The goal is to find, among 12 crystals that contain lead, a crystal whose effective electron mass is 0.61 mₑ to within 0.02 mₑ. The effective electron mass was computed with PBEsol in VASP 6.6.1, candidate by candidate.

The table below lists the minimum direct gap of each candidate, as known from earlier calculations.

| candidate | structure | minimum direct gap (eV) |
|---|---|---|
| CdPb3Se3S | R3m | 0.338 |
| HfSiGePbO8 | Imm2 | 0.714 |
| KBaNbPbO6 | F-43m | 1.463 |
| Ca2HfPbO6 | I4/m | 2.284 |
| CaSn2PbO6 | Pmm2 | 2.231 |
| InPbI3 | Cmcm | 1.666 |
| Pb2P2O7 | P2_1/c | 3.845 |
| MgPb2Se2S | Immm | 1.016 |
| LaTaPb2O6 | Fm-3m | 1.559 |
| Mg4PbSe2S3 | I4mm | 1.125 |
| CdPb3Se4 | R-3m | 0.325 |
| Sc2Pb2Te5 | Cm | 0.947 |

The earlier results for crystals that contain lead point to a trend: a larger minimum direct gap mostly goes along with a larger effective electron mass. That's what guides the choice here.

First up: HfSiGePbO8, with an effective electron mass of 0.22 mₑ.

The value falls short, so the search moves to a larger minimum direct gap. CaSn2PbO6, with 2.231 eV, comes out at 0.27 mₑ.

Too low means going to a larger minimum direct gap. For Pb2P2O7 (minimum direct gap 3.845 eV) the result is 0.83 mₑ.

That's too high, so next is a crystal with a smaller minimum direct gap: Ca2HfPbO6, at 2.284 eV. It gives 0.41 mₑ.

After four runs, I have to report that the search came up empty. The results and the search rule both point to a minimum direct gap somewhere between 2.284 eV and 3.845 eV, and there's no untried candidate in that interval. Ca2HfPbO6's value of 0.41 mₑ was the nearest we got.